At which biaxial strain in the (0001) plane does Si2Ge5C (P3m1) attain an in-plane stress of -2.1 GPa, within a tolerance of 0.2 GPa? Calculations with LDA in CP2K 2026.2 are used to answer this. Calculations are available only at the following settings: -1, -0.5, +0.5 and +1 %.

Starting at +0.5 %, the value obtained is 1.1 GPa. At this stage the result is too high. It is known that more stretching needs more tensile stress. The search therefore moves to -0.5 %, where the calculated value is -1.1 GPa.

A linear estimate based on the last two results places the target near -0.95 %. The run is made at the closest available setting, -1 %, and yields -2.2 GPa. This result is within the tolerance, and the search ends after three runs.

For reference, all runs described above are summarised below in chronological order.

```
strain (%)  in-plane stress (GPa)
0.5                           1.1
-0.5                         -1.1
-1                           -2.2
```